## The share of Al replaced by Ga that gives Al2AsP (Pmn2_1) a chosen mean nearest-neighbour distance

Runs with PBEsol in the unnamed plane-wave code search for the share of Al replaced by Ga that brings the mean nearest-neighbour distance of Al2AsP (Pmn2_1) to 2.386 Å, within 0.001 Å. At 0, 25, 50, 75 and 100 % a run is possible, and at no other setting.

At 50 %, the first result is 2.383 Å. Below target. A second run at 75 % is needed to see the direction, and it gives 2.380 Å. From the last two runs, a linear estimate gives roughly 25 %. 25 % is the nearest setting on offer, and it yields 2.386 Å. Close enough to 2.386 Å. The search stops after three runs.